The question was which of 9 crystals of the WC type comes to a lattice parameter c of 2.80 Å, within 0.10 Å. I calculated the lattice parameter c one candidate at a time with PET-OMat-S in UPET. I started from the known mean atomic mass of each candidate, listed in the table below.

\begin{tabular}{lr}
\hline
candidate & mean atomic mass (u) \\
\hline
AuPt & 196.03 \\
TiAu & 122.42 \\
AuPd & 151.69 \\
YSc & 66.93 \\
BP & 20.89 \\
InP & 72.90 \\
LiHf & 92.72 \\
ZrTe & 109.41 \\
GeC & 42.32 \\
\hline
\end{tabular}

Earlier results for crystals of the WC type show that those with a higher mean atomic mass mostly have a larger lattice parameter c, and I used this to guide the choice.

To begin with I took InP, which gave 3.41 Å. That is too high, so next I took a crystal with a lower mean atomic mass: GeC, whose mean atomic mass is 42.32 u. It gave 2.79 Å. That makes this crystal the one being looked for, and the search stops here.